The density of BPO4 (I-4) is to be brought to 2.733 g/cm³, within 0.006 g/cm³, by adjusting the biaxial strain in the (001) plane. Each setting is calculated with MACE-MPA-0+D3(BJ) using MACE. Calculations are available only at the following settings: -1.6, -0.8, 0, +0.8 and +1.6 %.

A first calculation at 0 % gives 2.761 g/cm³.

It is known that stretching a crystal usually lowers its density. With the current value too high, the next run therefore uses +1.6 % and returns 2.699 g/cm³.

A straight line through the last two runs reaches the target at about +0.72 %. The nearest available setting is +0.8 %, which gives 2.730 g/cm³.

The search ends at +0.8 %, where the value of 2.730 g/cm³ meets the target of 2.733 g/cm³.